# Crystals of three elements: search by minimum direct gap

Target: minimum direct gap = 1.340 eV ± 0.050 eV. Candidates: 10 crystals of three elements. Method: PBE+D3 in VASP, one candidate per run. The geometries were taken from a prior relaxation with PBEsol.

Values of mean atomic mass, already known for all candidates, are as follows.

\begin{tabular}{lr}
\hline
candidate & mean atomic mass (u) \\
\hline
GaAlAs2 (R3m) & 61.6 \\
InAlSb2 (P3m1) & 96.3 \\
Al3As2P (P3m1) & 43.6 \\
BaCaF4 (R-3m) & 42.2 \\
Sr3NCl3 (Pm-3m) & 54.7 \\
GeSnO4 (Cmmm) & 42.6 \\
MgSiN2 (R3m) & 20.1 \\
GeSnN2 (Ima2) & 54.8 \\
AlInP2 (P3m1) & 50.9 \\
Zn2NCl (Pna2\_1) & 45.1 \\
\hline
\end{tabular}

Among crystals of three elements, a higher mean atomic mass has in earlier results mostly gone with a smaller minimum direct gap. The choice of candidates follows this rule. BaCaF4 is calculated first. Its minimum direct gap is 6.785 eV. Too high. Next: InAlSb2, with a higher mean atomic mass (96.3 u). Result: 0.473 eV. Since the value lies below the target, GaAlAs2 is chosen for its lower mean atomic mass of 61.6 u. It yields 0.839 eV. The value is below the target, which calls for a lower mean atomic mass. GeSnN2, at 54.8 u, gives 1.475 eV. Outcome after four runs: no match. Expected range of mean atomic mass, from the results and the search rule: 54.8 u to 61.6 u. Untried candidates in this range: none. Closest result: GeSnN2, at 1.475 eV.